We look for the biaxial strain in the (100) plane at which Si3Ge (Fmm2) has an in-plane stress of −3.3 GPa, within 0.3 GPa. The runs use PBE in GPAW. The available settings are -2, -1, +1 and +2 %. No other settings can be run.

The first run, at +1 %, gives 1.6 GPa. So far the result is too high. We know that more stretching needs more tensile stress. This points to −1 %, which gives −1.6 GPa. A linear estimate from the last two runs points to about −2.1 %. We run the nearest setting, −2 %, and get −3.3 GPa. This is within the tolerance, so the search ends.